## Determination of the biaxial strain in the (001) plane required for a given magnetocrystalline anisotropy per volume of CrRh3 (Cu3Au type)

Calculations with PBEsol, carried out in VASP, are used to find the biaxial strain in the (001) plane at which CrRh3 (Cu3Au type) has a magnetocrystalline anisotropy per volume of -0.113 MJ/m³, to within 0.009 MJ/m³. At settings other than -2, -1, 0, +1 and +2 %, no runs could be done.

The first run, at 0 %, gives 0.000 MJ/m³. This value is too high. Since a single run does not indicate in which direction to proceed, a second run is made at +2 %. It gives -0.130 MJ/m³. Since the results at 0 % and +2 % bracket the target, a run is made at +1 %, which lies between them. It yields -0.085 MJ/m³. The settings +1 % and +2 % are adjacent, and the target of -0.113 MJ/m³ lies between their results, but neither result falls within the tolerance. The closer of the two is +2 %, with -0.130 MJ/m³. Linear interpolation between them reaches the target at about +1.6 %.